The question here was which of the 8 crystals of three elements reaches a maximum zone-centre phonon frequency without LO shift of 546.12 cm⁻¹ to within 10.00 cm⁻¹. I used PBE+D3(BJ) in VASP and calculated the candidates one after the other. Earlier calculations give the mean nearest-neighbour distance for every candidate. I list them below.

| candidate | mean nearest-neighbour distance (Å) |
|---|---|
| Cd2SeS (P-4m2) | 2.574 |
| GeSeS (P6_3mc) | 2.481 |
| Sb4Te3S3 (C2/m) | 2.770 |
| ZrSeS (P-3m1) | 2.621 |
| ZnSiN2 (R3m) | 1.779 |
| Zn2AsI (R3m) | 2.481 |
| TiBr2F2 (Cmmm) | 2.134 |
| RbZnF3 (cubic perovskite) | 2.252 |

I chose the next candidate based on earlier results for crystals of three elements, where a larger mean nearest-neighbour distance usually comes with a lower maximum zone-centre phonon frequency without LO shift.

I began the search with ZnSiN2 and obtained 1006.54 cm⁻¹.

To bring the result down, I went to GeSeS, which has a larger mean nearest-neighbour distance (2.481 Å). Its result was 354.07 cm⁻¹.

The straight line through the two most recent results meets the target at a mean nearest-neighbour distance of about 2.274 Å. The nearest candidate still left was RbZnF3 (2.252 Å), which gave 363.63 cm⁻¹.

The value was too low. I therefore picked TiBr2F2, with a smaller mean nearest-neighbour distance of 2.134 Å, and got 420.46 cm⁻¹.

In the end, the search gave no crystal in the range I needed. My results and the search rule placed the wanted mean nearest-neighbour distance between 1.779 Å and 2.134 Å, and none of the candidates still open to me has a value there. The nearest result I obtained belongs to TiBr2F2, with 420.46 cm⁻¹.